**Screening crystals of four elements for a target estimated Vickers hardness**

Which of 11 crystals of four elements has an estimated Vickers hardness of 2.7 GPa, within 0.1 GPa? The estimated Vickers hardness is calculated with GFN1-xTB in tblite 0.8.0, one candidate at a time.

Table: volume per atom of each candidate, from earlier calculations.

```
candidate    structure  volume per atom (Å³)
SiGe7Sn2C10         C2                 12.43
AlGa2In2P5          C2                 23.48
In5AsP3N          Imm2                 24.72
Al8As4P3N          R3m                 20.27
Al6GaBP8            P1                 20.32
Ga6SbAsP4           Cm                 23.68
Al5GaAs3P3        Pmm2                 21.66
AlGa2In3P6          Cm                 23.95
Al3Ga3SbAs5       P3m1                 23.57
Al3BAs2P2         P3m1                 19.24
In6As3P2N         P31m                 25.20
```

The volume per atom serves as a guide here, since earlier results for crystals of four elements show that a larger volume per atom mostly comes with a lower estimated Vickers hardness.

AlGa2In2P5 comes first and gives 4.9 GPa. Above the target. Next is In6As3P2N, whose volume per atom is larger at 25.20 Å³, with a result of 2.7 GPa. This crystal is the one sought, and the search ends here.